Which of 14 crystals with the rock-salt structure has an elastic constant C44 of 150.42 GPa, within 7.00 GPa? We calculate the elastic constant C44 for one candidate at a time with r2SCAN in GPAW.

Earlier calculations give the volume per atom of each candidate, as listed below.

```json
[
  {"candidate": "ZnS", "volume per atom (Å³)": 16.2},
  {"candidate": "TiC", "volume per atom (Å³)": 10.2},
  {"candidate": "SnBi", "volume per atom (Å³)": 31.4},
  {"candidate": "CdTe", "volume per atom (Å³)": 27.9},
  {"candidate": "SnSb", "volume per atom (Å³)": 28.8},
  {"candidate": "ZrC", "volume per atom (Å³)": 13.0},
  {"candidate": "HfC", "volume per atom (Å³)": 12.5},
  {"candidate": "VCl", "volume per atom (Å³)": 19.1},
  {"candidate": "LaBi", "volume per atom (Å³)": 37.0},
  {"candidate": "YSb", "volume per atom (Å³)": 29.9},
  {"candidate": "PtS", "volume per atom (Å³)": 15.8},
  {"candidate": "PtSe", "volume per atom (Å³)": 18.1},
  {"candidate": "AgBr", "volume per atom (Å³)": 24.3},
  {"candidate": "MgSe", "volume per atom (Å³)": 20.5}
]
```

Earlier results for crystals with the rock-salt structure show that those with a larger volume per atom mostly have a lower elastic constant C44, which helps guide the choice here. Starting with VCl, the calculation gives 0.15 GPa. Too low, so a smaller volume per atom is called for. The next choice is HfC, at 12.5 Å³, and it yields 189.01 GPa. A straight line through the last two results puts the target at a volume per atom of about 13.8 Å³. Of the remaining candidates, ZrC (13.0 Å³) comes closest, and it gives 165.73 GPa. Too high, so a larger volume per atom is called for. The next choice is PtS, at 15.8 Å³, and it yields 21.88 GPa. Taken together, the results and the rule behind the search suggest that the wanted crystal has a volume per atom somewhere between 13.0 Å³ and 15.8 Å³. Among the candidates not yet tried, there is none in that range, and so the search closes without a match. Of everything computed, ZrC's 165.73 GPa came nearest.